For Ba2HfTiO6 (Fm-3m), the task is to tune the biaxial strain in the (001) plane until the mean nearest-neighbour distance is 2.1742 Å to within 0.0020 Å. The calculations were done with PBE in VASP. Runs are limited to -1.2, 0, +1.2 and +2.4 %, and no other settings are available.

At +1.2 %, the first calculation comes out at 2.1997 Å. As the value is too high and stretching a crystal usually moves its atoms apart, the search shifts to −1.2 %. That run gave 2.1754 Å. This one is inside the tolerance, which ends the search.